**Tuning the density of Ge (P6_3/mmc) by biaxial strain in the (0001) plane**

We looked for the biaxial strain in the (0001) plane at which Ge (P6_3/mmc) has a density of 5.222 g/cm³, to within 0.010 g/cm³, using PBEsol in GPAW 26.7.0. Calculations could be set up at -0.75, 0, +0.75 and +1.5 % and at no other settings.

Starting at 0 %, we obtained 5.255 g/cm³.
Because stretching a crystal usually lowers its density and the last result was too high, the next setting followed directly: +1.5 %. Its run gave 5.123 g/cm³.
The target lay between the results at 0 % and +1.5 %, so the next run was at +0.75 %, between the two. It gave 5.193 g/cm³.
Results for 0 % and +0.75 %, two neighbouring settings, enclosed the target of 5.222 g/cm³. Both lay outside the tolerance, so the search stopped without a match. Of the two, +0.75 % was closer with 5.193 g/cm³, and a linear estimate put the target at about +0.40 %.